Among 10 chlorine-doped crystals, one with a change in volume per atom of 1.724 % within 0.200 % is sought. The calculations use PBEsol in VASP 6.6.1, one candidate at a time.

Each candidate's distance to the site's neighbours, taken from earlier calculations, appears in the following table.

```
candidate,crystal structure,defect,mean distance to neighbours (Å)
SrBi2O6,P-31m,"Cl-doped, cell of 27 atoms",2.7028
InCuO2,R-3m,"Cl-doped, cell of 28 atoms",2.0255
SiGeN2O,Cm,"Cl-doped, cell of 30 atoms",2.2480
MgZnCdTe3,P6_3mc,"Cl-doped, cell of 36 atoms",2.9145
CoS2,Pa-3,"Cl-doped, cell of 24 atoms",2.3939
Hf3AlN,Cmcm,"Cl-doped, cell of 30 atoms",2.4211
MgSiO3,C2/m,"Cl-doped, cell of 30 atoms",2.2284
YAgO2,P6_3/mmc,"Cl-doped, cell of 32 atoms",2.7112
Pb4SeS3,Pm-3m,"Cl-doped, cell of 32 atoms",3.0344
MgZnCd3Te5,R3m,"Cl-doped, cell of 30 atoms",2.8020
```

Guiding the choice is a rule from earlier results for chlorine-doped crystals: as distance to the site's neighbours rises, change in volume per atom mostly falls. The first candidate is Cl-doped SiGeN2O, with a change in volume per atom of 4.788 %. Since the result is above the target, Cl-doped MgZnCd3Te5 is chosen next for its larger distance to the site's neighbours of 2.8020 Å. Its result is 0.136 %. Next, Cl-doped SrBi2O6 is chosen, since its distance to the site's neighbours of 2.7028 Å lies nearest to the 2.6129 Å given by a straight line through the last two results. It gives 4.500 %. From the last two results, a straight line points to a distance to the site's neighbours of about 2.7659 Å. Closest to that is Cl-doped YAgO2, with 2.7112 Å, which gives 1.820 %. After four runs, Cl-doped YAgO2 gives 1.820 %, which is close enough to 1.724 %.